For FeIr2MoB2 (Pmn2_1), the aim is a maximum atomic spin moment of 2.219 μB, within 0.010 μB, and the biaxial strain in the (010) plane needed for it is sought through calculations with PBEsol in Quantum ESPRESSO. Runs could be performed at -2, -1, 0, +1 and +2 % and at no other settings.

To begin with, a run at 0 % gives 2.272 μB. Too high as it stands, the result leaves the direction open, so the next run is placed at +1 %. It gives 2.321 μB.

A straight line through the last two runs reaches the target at about -1.1 %. The nearest available setting is -1 %, which gives 2.223 μB. That result is within the tolerance, and no further runs were needed.